The question here is at which share of La replaced by Y the mean nearest-neighbour distance of La (fcc) reaches 3.5660 Å, to within 0.0030 Å. We answer it with PBEsol calculations in Quantum ESPRESSO 7.5. The available settings are 0, 25, 50, 75 and 100 %. Any answer therefore has to be one of these values.

The first run, at 25 %, gives 3.6201 Å. We are above the target. To learn which way to go, we need a second run, and at 0 % it gives 3.6423 Å. From a linear estimate based on the last two runs, about 86 % should reach the target. The closest setting available is 75 %, giving 3.5589 Å. The target lies between the results at 25 % and 75 %, so we next try 50 %, which lies between them. It gives 3.5666 Å. The value is within the tolerance, which completes the search after four runs. An interpolation between the runs suggests that about 51.9 % would give exactly 3.5660 Å.